The effective electron mass of ZrS2 (CdI2 type) should come to 0.517 mₑ (tolerance 0.006 mₑ). The biaxial strain in the (0001) plane is varied, and each setting is calculated with LDA in GPAW 26.7.0. Relaxation of the structures was done separately, with PBE+D3(BJ), before the runs listed here. We can set up runs at -1.5, -1, -0.5 and 0 % and at no other setting.

Beginning with 0 %, the value comes out at 0.532 mₑ. First run used the outermost setting, and the value was too high. That leaves settings on one side only. Next: −1 %, which gives 0.473 mₑ. Since the target falls between −1 % and 0 %, the next run is at −0.5 %, between them: 0.501 mₑ. Neighbouring settings −0.5 % and 0 % bracket 0.517 mₑ, and neither result is within the tolerance. So no setting is found. 0 % comes closest with 0.532 mₑ. Interpolating linearly gives about −0.24 % for the target.